## Search over biaxial strain in the (001) plane for the volume per atom of TiAl3 (I4/mmm)

The question was at which biaxial strain in the (001) plane the volume per atom of TiAl3 (I4/mmm) reached 15.405 Å³, within 0.030 Å³. It was answered with LDA calculations in VASP 6.6.1. Runs were available for -0.75, 0, +0.75 and +1.5 %, and only for these.

The first run, at +1.5 %, gave 15.579 Å³. The value so far was too high. Because stretching a crystal usually gives it more volume, the next run used +0.75 %, which gave 15.398 Å³. The search ended here, since the result was within the tolerance. Interpolation between the runs put exactly 15.405 Å³ at about +0.779 %.